Here we search for the biaxial strain in the (0001) plane that gives SiGe5Sn2 (R3m) a mean nearest-neighbour distance of 2.5234 Å, within 0.0010 Å. Each run is a calculation with MACE-MPA-0 in MACE 0.3.16. The available settings are -3, -2, -1 and 0 %, and runs can only be done at these values.

We start at −1 % and get 2.5173 Å. So far the value is too low. Here some physics helps: stretching a crystal usually moves its atoms apart. Following that, we try 0 % and get 2.5238 Å. That is close enough to the target of 2.5234 Å, so the search stops here after two runs. Between the runs, the value should pass 2.5234 Å at about −0.06 %, if we interpolate.